The search is for one of 9 crystals that contain zirconium with an effective hole mass of 0.39 mₑ, give or take 0.04 mₑ. Each candidate is calculated in turn with LDA in GPAW 26.7.0. The structures themselves were not relaxed in these calculations. That step had been done earlier with PBEsol.

We can start from earlier results, which give the following values of band gap for the candidates.

| candidate | structure | band gap (eV) |
|---|---|---|
| ZrTiSn2O6 | P4mm | 1.47 |
| BaSrZr2O6 | Fm-3m | 3.18 |
| ZrTiSn2O6 | I4mm | 1.43 |
| ZrHf2SnO8 | I-42m | 3.60 |
| ZrSiGe4N8 | R3m | 1.86 |
| Zr3TiS8 | Pmm2 | 0.74 |
| ZrSi2GeO8 | P2/m | 1.38 |
| ZrSnO3 | P4mm | 1.29 |
| ZrHfPb2O6 | I4mm | 2.11 |

Previous results give us a rule of thumb for crystals that contain zirconium. When their band gap is larger, their effective hole mass is mostly larger too, and this guides the choice.

1. First up is ZrHfPb2O6, and its effective hole mass is 0.56 mₑ.
2. The value lies above the target. A crystal with a smaller band gap should help, so ZrSiGe4N8 (1.86 eV) is next, giving 0.79 mₑ.
3. With ZrSiGe4N8, the value moved away from the target rather than toward it. The band gap is a guide, not the whole answer, so we carry on. Since the value is above the target, ZrSnO3 follows, its band gap of 1.29 eV being smaller. It returns 0.51 mₑ.
4. A linear estimate from the last two results points to a band gap near 1.05 eV. Of those still untested, Zr3TiS8 is closest at 0.74 eV, and it comes out at 0.39 mₑ.

That settles it: this crystal is the one we were after.